The task is to find, among 10 crystals of space group Cmmm, a crystal whose maximum zone-centre phonon frequency without LO shift is 220 cm⁻¹ within 30 cm⁻¹. We use r2SCAN in the unnamed plane-wave code and calculate one candidate after the other. The table below lists the mean nearest-neighbour distance for each candidate, taken from earlier calculations.

| candidate | mean nearest-neighbour distance (Å) |
|---|---|
| AlWSe4 | 2.481 |
| ZrGeO4 | 1.936 |
| TiGeO4 | 1.906 |
| TaNb | 2.862 |
| MgBeC4 | 1.488 |
| AlWS4 | 2.352 |
| GaIn3P4 | 2.663 |
| AlWO4 | 1.896 |
| HfGeO4 | 1.931 |
| TaMo | 2.743 |

To choose the next candidate, we use a trend seen in earlier results for crystals of space group Cmmm: those with a larger mean nearest-neighbour distance mostly have a lower maximum zone-centre phonon frequency without LO shift.

Our first run is for TiGeO4, which gives 826 cm⁻¹. The value is too high, so we choose AlWS4, which has a larger mean nearest-neighbour distance of 2.352 Å. The calculation gives 442 cm⁻¹. Drawing a straight line through the last two points, we expect the target at a mean nearest-neighbour distance of about 2.610 Å. We pick GaIn3P4, whose mean nearest-neighbour distance of 2.663 Å is nearest, and get 290 cm⁻¹. From a linear estimate based on the last two runs, the target should lie at a mean nearest-neighbour distance near 2.806 Å. The closest candidate left is TaNb, with 2.862 Å. Its result is 168 cm⁻¹. A straight line through the last two results puts the target at a mean nearest-neighbour distance of about 2.777 Å. Of the remaining candidates, TaMo (2.743 Å) comes nearest, and it gives 217 cm⁻¹. We are within the tolerance now, so the search stops here with this crystal after five runs.